Finding a target electron affinity among films that contain selenium

The question is which of these 12 films that contain selenium has an electron affinity of 4.17 eV, within 0.07 eV. The electron affinity is calculated with PBE in CP2K, one candidate at a time. Before these calculations, the structures had been relaxed with PBEsol.

The band gap of each candidate is already known from earlier calculations:

| candidate | crystal structure | film | band gap (eV) |
|---|---|---|---|
| Ge2SnTe2Se(11-20) | P3m1 | 6.3 Å | 0.39 |
| LaCuSeO(100) | P4/nmm | 6.0 Å | 1.05 |
| Pb5Te4Se(110) | I4/mmm | 9.6 Å | 0.57 |
| PdSeS(100) | Pca2_1 | 5.8 Å | 0.69 |
| Pb5TeSe2S2(11-20) | R-3m | 8.6 Å | 1.13 |
| Cd2TeSe(11-20) | P3m1 | 6.7 Å | 1.84 |
| Pb2SeS(10-10) | R-3m | 3.7 Å | 0.59 |
| Sc2GeTe2Se2(010) | Imm2 | 8.5 Å | 0.56 |
| MgPbSeS(11-20) | R3m | 6.0 Å | 0.85 |
| TaInSe2S2(001) | P2_1/c | 6.3 Å | 0.84 |
| BaTiAg2Se4(010) | I222 | 11.2 Å | 0.70 |
| Mg5Se2S3(010) | Cm | 6.1 Å | 2.81 |

For films that contain selenium, earlier results link a larger band gap to a smaller electron affinity in most cases. This is used to pick the next candidate.

First up is Cd2TeSe(11-20). Its electron affinity comes out at 3.56 eV.

Since the value falls short, a candidate with a smaller band gap comes next. That is LaCuSeO(100) (1.05 eV), which gives 2.19 eV.

LaCuSeO(100) broke the rule of thumb and moved the result away from the target, so more than the band gap is involved. The search continues. To bring the value up, the next candidate has a smaller band gap: Ge2SnTe2Se(11-20) (0.39 eV). The result is 4.18 eV.

This is close enough to 4.17 eV, and the search ends here after three runs.